Calculations with PBEsol in the unnamed code were run to find the biaxial strain in the (001) plane that brought the minimum direct gap of YBiSbBrO4 (I4/mmm) to 1.37 eV within 0.01 eV. Only the settings -0.75, 0, +0.75 and +1.5 % were available for runs.

A first calculation at 0 % returned 1.53 eV. The first value was above the target. A probe at +1.5 % was made next and yielded 1.37 eV. That value lay within the tolerance, and the search was closed.